AuSbSeS (R3m): determination of the pressure required for a specified mean nearest-neighbour distance

The aim is to establish, by PBE+D3 calculations in CP2K, the pressure at which the mean nearest-neighbour distance of AuSbSeS (R3m) equals 2.4255 Å to within 0.0010 Å. Runs are limited to 0, 1, 2, 3 and 4 GPa, and no intermediate settings are available.

A first calculation at 0 GPa yields 2.4350 Å. It is known that pressure usually brings the atoms closer together. As the present value is too high, the next run uses 2 GPa, which returns 2.4183 Å. On a linear estimate the target lies at roughly 1.1 GPa, so the next run was at 1 GPa. It gives 2.4259 Å. That lies within tolerance, and no further runs are needed.